Search over biaxial strain in the (001) plane for a target density in MnFeNiPt (Pmmm)

To find the biaxial strain in the (001) plane at which the density of MnFeNiPt (Pmmm) comes to 11.551 g/cm³ within 0.006 g/cm³, we ran PBE calculations in VASP. Runs were only possible at 0, +0.5, +1 and +1.5 %.

We started at +1 %, which gave 11.469 g/cm³. Because stretching a crystal usually lowers its density and the last result was too low, the next setting followed directly: 0 %. Its run gave 11.552 g/cm³.

This was close enough to 11.551 g/cm³, which ended the search after two runs. Between the runs, interpolation placed exactly 11.551 g/cm³ at about +0.012 %.